**Finding the share of Se replaced by S that gives Bi3SbSe6 (single layer) the wanted lattice parameter a**

We're searching for the share of Se replaced by S that gives Bi3SbSe6 (single layer) a lattice parameter a of 4.043 Å, plus or minus 0.003 Å, by running MACE-MPA-0 in MACE at several settings. We can only run the calculation at a fixed set of settings, namely 0, 8.3, 41.7, 91.7 and 100 %.

Our first setting is 41.7 %, and it gives 4.127 Å. We're above the target, and from one run we can't see which way to go. The next run, at 0 %, gives 4.178 Å.

We moved away from the target, so the next run is on the other side, at 91.7 %, giving 4.051 Å. A linear estimate from the last two points puts the target near 97.5 %. So we go to 100 %, the closest available setting, and get 4.037 Å. Between 91.7 % and 100 % there is no other setting to try, and the target of 4.043 Å lies between their results. Neither is within the tolerance. The best we have is 100 %, with 4.037 Å. A straight-line interpolation suggests the target would sit near 96.4 %.